Tuning the minimum optical phonon frequency of SiGe2Sn (Pmm2) through the pressure

The minimum optical phonon frequency of SiGe2Sn (Pmm2) is to be brought to 43.6 cm⁻¹, within 1.0 cm⁻¹, by choice of the pressure. Runs at several settings are calculated with GFN1-xTB in tblite. Only the settings 0, 1, 2 and 3 GPa can be used for the runs.

A starting run at 3 GPa yields 22.2 cm⁻¹. Too low a value was returned by the first run, made at an extreme setting. This left settings on a single side, of which 2 GPa was taken next. It gave 30.8 cm⁻¹. The direction was right, but the step was too short. A run further on, at 0 GPa, gives 43.8 cm⁻¹. The target of 43.6 cm⁻¹ is reached within the tolerance. No further settings were tried. By interpolation between runs, the exact value of 43.6 cm⁻¹ corresponds to about 0.03 GPa.